Finding the strain along [100] under uniaxial stress that gives TiTa (Cmmm) a wanted mean nearest-neighbour distance

The task: find the strain along [100] under uniaxial stress at which TiTa (Cmmm) has a mean nearest-neighbour distance of 2.8025 Å, to within 0.0004 Å. Each run is a PBEsol calculation in VASP 6.6.1. The choice is limited to -1.5, 0, +1.5 and +3 %, the only settings at which runs can be made.

The first run, at 0 %, gives 2.8062 Å.

The current value is too high. Since stretching a crystal usually moves its atoms apart, we choose -1.5 %, and the result is 2.8027 Å. The result is within the tolerance, so no more runs are needed. The search took two runs.